The question was at which pressure the volume per atom of Ti3Al2Mo3C4 (P3m1) reaches 12.21 Å³, within 0.03 Å³. We answered it with r2SCAN calculations in VASP. The possible settings were 0, 2.5, 5, 7.5 and 10 GPa, and runs were restricted to these.

We started at 5 GPa, which gave 12.09 Å³. Because pressure lowers the volume per atom and the last result was too low, the next setting followed directly: 2.5 GPa. Its run gave 12.22 Å³. That result met the target of 12.21 Å³, and no further runs were made.